Using LDA in PySCF, we will calculate the net spin moment per atom of 10 crystals that contain platinum one by one until we find one at 1.16 μB, allowing a deviation of 0.05 μB. These calculations start from structures that had already been relaxed with PBEsol.

The table below collects the density of states near the Fermi level for all candidates, known from earlier calculations.

| candidate | DOS within 0.2 eV of the Fermi level (states/eV per atom) |
|---|---|
| FePt (P4/mmm) | 0.65 |
| Ni3Pt (Cu3Au type) | 1.61 |
| Ag2PtIr (P4/mmm) | 1.19 |
| FeNiPt (P3m1) | 0.84 |
| GdPt3 (Cu3Au type) | 0.66 |
| Fe2NiPt (Pmmm) | 0.64 |
| MnCoNiPt (Pmmm) | 1.27 |
| MnFePt2 (Pmmm) | 0.97 |
| Fe3Pt (Cu3Au type) | 1.08 |
| Mn3Pt (Cu3Au type) | 1.22 |

Earlier results for crystals that contain platinum show that those with a higher density of states near the Fermi level mostly have a smaller net spin moment per atom. We can use this to guide the choice.

The first candidate is FePt, and its net spin moment per atom comes out as 1.63 μB. That is too high, so next is a crystal with a higher density of states near the Fermi level: FeNiPt, at 0.84 states/eV per atom. It gives 1.25 μB. From the last two results, a linear estimate points to a density of states near the Fermi level of roughly 0.89 states/eV per atom. We try MnFePt2, whose density of states near the Fermi level of 0.97 states/eV per atom is nearest, and obtain 1.79 μB. The result for MnFePt2 moved away from the target, against the rule of thumb. So density of states near the Fermi level is not all that counts, and the search continues. Because the result is too high, we choose MnCoNiPt, whose density of states near the Fermi level of 1.27 states/eV per atom is higher. Its result is 1.19 μB. Here we have found the crystal we wanted, after four runs.